Adjusting share of Se replaced by S to reach a target mean nearest-neighbour distance in InSe (R3m)

The aim is to find the share of Se replaced by S at which the mean nearest-neighbour distance of InSe (R3m) reaches 2.56 Å, within 0.01 Å, using PBE+D3(BJ) calculations in the unnamed code. For now, the runs are limited to the settings 0, 25, 50, 75 and 100 %.

The search begins at 50 %, which gives 2.60 Å.

Next comes 0 %, because the value is too high and one run alone does not tell which way to go. This gives 2.66 Å.

From the last two runs, a straight line puts the target at about 83 %. Closest to that is 75 %, with a result of 2.57 Å.

With this result inside the tolerance, no further runs are needed.